## Finding the strain along [100] under uniaxial stress that gives Ba2NbGaO6 (P4/mmm) the wanted volume per atom

At which strain along [100] under uniaxial stress does the volume per atom of Ba2NbGaO6 (P4/mmm) come to 13.00 Å³, within 0.01 Å³? Calculations with PBEsol in the unnamed code answer this. Only the settings -2.4, -1.6, -0.8 and 0 % can be used for the calculations.

Starting at -0.8 %, the calculation gives 13.04 Å³. With the result too high, the choice of the next setting follows from the fact that stretching a crystal usually gives it more volume. Running -1.6 % gives 13.00 Å³. With this result inside the tolerance, the search for 13.00 Å³ is complete after two runs.